The band gap of crystals that contain nitrogen and a search for a set value

Which of 10 crystals that contain nitrogen has a band gap of 1.696 eV, within 0.100 eV? We calculate the band gap for one candidate at a time, using HSE06 in the unnamed code. The crystal structures were relaxed with r2SCAN before these calculations.

We already know the mean atomic mass for all candidates. The table shows these values.

```
candidate  structure  mean atomic mass (u)
Si2SnN4           Pm                  33.0
TiCdN2          P3m1                  47.1
Ca3N2           R-3c                  29.6
TaNbN2          Pmm2                  75.5
Li3N          P6/mmm                   8.7
TaW2CN2         Amm2                  98.1
Ca2TaN3         C2/m                  50.5
Al3GaInN5        R3m                  33.6
Mg2SiGeN4        I-4                  25.7
Nb4AlSiN2      P-6m2                  56.8
```

The choice was guided by earlier results for crystals that contain nitrogen. In that group, those with a higher mean atomic mass mostly have a smaller band gap.

The first candidate is Al3GaInN5. Its band gap comes out as 2.258 eV. Since the result is too high, we look for a higher mean atomic mass. TiCdN2 has 47.1 u. Its result is 1.689 eV. This result is within the tolerance, so the search is over. This is the crystal we wanted.